Finding a wanted formation energy among crystals of space group P3m1 that contain selenium

The aim is to find which of 8 crystals of space group P3m1 that contain selenium has a formation energy of -0.34 eV/atom, within 0.03 eV/atom. The formation energy is calculated with rVV10 in VASP 6.6.1, one candidate at a time.

The mean atomic mass of each candidate is already known and is listed in the table below.

```
candidate   mean atomic mass (u)
InGe2SbSe5                 86.30
ZrSnSeS3                   64.18
Ti2TeSe2S                  68.89
HfSnSeS3                   78.73
WMo3Te3Se5                104.11
TaNbTeSe3                 106.39
TiSnSeS3                   56.95
Bi2TeSe                   156.13
```

Among crystals of space group P3m1 that contain selenium, a higher mean atomic mass has mostly gone with a higher formation energy in earlier results, and the search makes use of this.

The search begins with HfSnSeS3, and the calculation gives -0.99 eV/atom. The result lies below the target, so the search turns to Bi2TeSe, whose mean atomic mass of 156.13 u is higher. Its calculated value is -0.27 eV/atom. This is too high, so the next candidate should have a lower mean atomic mass: WMo3Te3Se5, with 104.11 u. It gives -0.36 eV/atom. This crystal meets the target of -0.34 eV/atom within the tolerance, and the search ends after three runs.